The mean nearest-neighbour distance of SiO2 (rutile) was to be brought to 1.774 Å, within 0.001 Å, by choosing the biaxial strain in the (001) plane. Each run used PBE in Quantum ESPRESSO. Runs were possible only at -1.5, 0, +1.5 and +3 %.

Run 1 was made at +1.5 % and gave 1.771 Å. The value was below the target. With a single run the direction was unknown, so a second run followed at +3 %, giving 1.766 Å. From a straight line through the last two points, the target lay at about +0.6 %. A run at the nearest available setting, 0 %, returned 1.774 Å. This was within the tolerance, and the search for 1.774 Å ended after three runs.

Below is the full sequence of runs, given in the order they were performed.

```
strain (%)	mean nearest-neighbour distance (Å)
1.5	1.771
3	1.766
0	1.774
```